A crystal with a set Young's modulus, sought among crystals of space group C2

The 12 candidates are crystals of space group C2, and the aim is a Young's modulus of 165 GPa within 5 GPa. Calculations use MACE-MPA-0+D3(BJ) in MACE 0.3.16, one candidate per run. Earlier calculations give the following values of mean nearest-neighbour distance for the candidates.

| candidate | mean nearest-neighbour distance (Å) |
|---|---|
| SiGe3C2O4 | 1.798 |
| Cs2BiSbO4 | 2.292 |
| TiZnAs2S8 | 2.219 |
| LuYSi2O7 | 1.743 |
| Y2ScCu2AgO6 | 1.981 |
| Lu4SO5 | 2.191 |
| Al3AsP2O12 | 1.619 |
| Zr3Hf3Si2O16 | 1.891 |
| Si2CO6 | 1.493 |
| Si3SnO8 | 1.657 |
| Hg3SeS2 | 2.446 |
| Si2GePbO8 | 1.684 |

Among crystals of space group C2, a larger mean nearest-neighbour distance has mostly gone with a lower Young's modulus in earlier results. The choice is guided by this.

First candidate: Si3SnO8. Result: 45 GPa. The value lies below the target. A smaller mean nearest-neighbour distance is therefore sought, and Si2CO6, at 1.493 Å, gives 167 GPa. This crystal meets the target. The search was completed in two runs.